# Selecting from crystals of two elements by mean nearest-neighbour distance

This search goes through 8 crystals of two elements to find one whose mean nearest-neighbour distance is 2.783 Å, within 0.030 Å. Candidates are run one at a time with PET-OMAD-S in UPET. Each candidate's mean atomic mass is known in advance. The values are:

| candidate | structure | mean atomic mass (u) |
|---|---|---|
| LaIn3 | Cu3Au type | 120.84 |
| Ge3As4 | Fd-3m | 73.94 |
| SrIn4 | I4/mmm | 109.38 |
| Rb2Te | antifluorite | 99.51 |
| Mg3Ir | P6_3/mmc | 66.28 |
| PdAs2 | Pa-3 | 85.42 |
| ScTe | zinc blende | 86.28 |
| GeC | R-3m | 42.32 |

The search is guided by a trend seen in earlier results for crystals of two elements. Those with a higher mean atomic mass mostly also have a larger mean nearest-neighbour distance.

The search begins with GeC, whose mean nearest-neighbour distance is 1.773 Å.

The target lies above this result, so the search continues with ScTe, which has a higher mean atomic mass of 86.28 u. It yields 2.781 Å.

This is the crystal the search was looking for.